# Ba2ZrTiO6 (P4/mmm): the strain along [110] under uniaxial stress at which a target band gap is reached

It is to be determined at which strain along [110] under uniaxial stress a band gap of 1.807 eV ± 0.002 eV is obtained for Ba2ZrTiO6 (P4/mmm). PBE calculations are run in Quantum ESPRESSO for this. The runs are restricted to -1.2, 0, +1.2 and +2.4 %.

First, 0 % is tried. This gives 1.802 eV.

This lies below the target. To see which way to go, a second run is made at -1.2 %, which gives 1.813 eV. No available setting gives a result within the tolerance. The target of 1.807 eV lies between the results for the neighbouring settings -1.2 % and 0 %, but neither result is close enough. The closest is 0 %, with 1.802 eV. A straight line between the two results reaches 1.807 eV at about -0.5 %.